## A search of crystals that contain germanium for a given minimum direct gap

Given 11 crystals that contain germanium, we look for one whose minimum direct gap equals 0.62 eV within 0.10 eV, calculating candidates one by one with r2SCAN in VASP. The geometries used here come from an earlier relaxation with r2SCAN+D3(BJ). The mean atomic mass is already known for each candidate:

```
candidate,mean atomic mass (u)
GeSnSe4 (P-3m1),84.5
GeF4 (C2/c),29.7
GeBr4 (P2_1/c),78.4
GeSn2Se6 (C2/m),87.1
GeP (C2/m),51.8
GeS2 (CdI2 type),45.6
GeAsSe (Pnna),75.5
GeSnBi4Te8 (Cm),146.3
GePBr (P6_3mc),61.2
GeS2 (P3_121),45.6
Al2Ge4O11 (P-1),30.6
```

The choice is guided by a trend seen in earlier results for crystals that contain germanium: a higher mean atomic mass mostly comes with a smaller minimum direct gap. A first calculation, for GeSnBi4Te8, yields a minimum direct gap of 0.27 eV. This is too low, so a crystal with a lower mean atomic mass is tried next: GeSn2Se6, whose mean atomic mass is 87.1 u. It gives 0.59 eV. Since this agrees with the target 0.62 eV, the crystal sought has been found.